Calculations with r2SCAN in the unnamed plane-wave code are made for one candidate at a time, to find which of 12 crystals of space group I4/mmm has a maximum zone-centre phonon frequency without LO shift of 523.8 cm⁻¹ within 50.0 cm⁻¹.

The mean nearest-neighbour distance of each candidate is known from earlier calculations and is listed below.

```
candidate,mean nearest-neighbour distance (Å)
Al7Ni,2.6927
LiHf2,3.0279
Pd3Mo,2.7190
TiW2,2.7111
Zr2HfCN2,2.2893
InCo4Sn2Sb,2.5306
YAg2B2C,1.9595
BaCu2As2,2.6405
Sr2SiO4,2.0282
Ta2Ru,2.7543
NbAl2Ni,2.6573
TiH2,1.9079
```

Among crystals of space group I4/mmm, a lower maximum zone-centre phonon frequency without LO shift is mostly seen where the mean nearest-neighbour distance is larger, according to earlier results. This guides the selection.

The search starts with Ta2Ru, giving 204.2 cm⁻¹.

The value lies below the target. The next candidate, BaCu2As2, has a smaller mean nearest-neighbour distance (2.6405 Å) and yields 192.4 cm⁻¹.

The value obtained for BaCu2As2 does not follow the expected tendency and moves away from the target. The mean nearest-neighbour distance alone is thus not decisive, and the search proceeds. As the value is too low, InCo4Sn2Sb is calculated next, its mean nearest-neighbour distance being smaller at 2.5306 Å. The result is 234.3 cm⁻¹.

As the value is too low, Zr2HfCN2 is calculated next, its mean nearest-neighbour distance being smaller at 2.2893 Å. The result is 558.2 cm⁻¹.

The crystal sought is thus found after four runs.